### Which of the crystals of three elements has the wanted effective hole mass

Here the question is which of 9 crystals of three elements gives an effective hole mass of 0.795 mₑ. A deviation of 0.020 mₑ is allowed. The effective hole mass is calculated candidate by candidate, using WC in FLEUR MaX-R8.1. A separate method was used for the structures. They were relaxed with PBE first.

We start from known values. Earlier calculations give the minimum direct gap of all candidates, listed here.

```
candidate         structure  minimum direct gap (eV)
CaPbF4               P4/mmm                     4.75
PbZrO3               I4/mcm                     2.23
Al2PN                 P-4m2                     1.60
ZnCdTe2                P3m1                     0.50
Zn4HgS5                 R3m                     0.71
ZnGeN2                 R-3m                     0.88
PbTiO3     cubic perovskite                     1.62
Sc4GaN5                C2/m                     1.24
Mg2AsI                  R3m                     0.64
```

For crystals of three elements, earlier results link two properties. When the minimum direct gap is larger, the effective hole mass is mostly larger. The search follows this trend. The first candidate is Mg2AsI. Its effective hole mass comes out at 0.304 mₑ. This lies below the target. A larger minimum direct gap should help. Al2PN is taken next, with a minimum direct gap of 1.60 eV. The result is 0.481 mₑ. The value falls short. So the search moves to a larger minimum direct gap. Next is PbZrO3, with 2.23 eV. It yields 0.793 mₑ. The search ends here. This crystal is the one sought.